**How the biaxial strain in the (111) plane must be set to reach the wanted band gap in Li2O (antifluorite)**

Find the biaxial strain in the (111) plane that brings the band gap of Li2O (antifluorite) to 4.993 eV within 0.003 eV. Calculations use PBE in ABINIT. We may carry out runs at -1.6, -0.8, 0, +0.8 and +1.6 % and at no intermediate or additional settings.

At 0 % the result is 4.988 eV. Since the result falls short of the target and one run gives no direction, we next try -0.8 % and obtain 5.001 eV. The search ends without a match. Settings -0.8 % and 0 % sit next to each other and bracket 4.993 eV, but both miss the tolerance. Of the two, 0 % comes closest with 4.988 eV. Interpolating linearly gives an estimate of about -0.31 % for the target.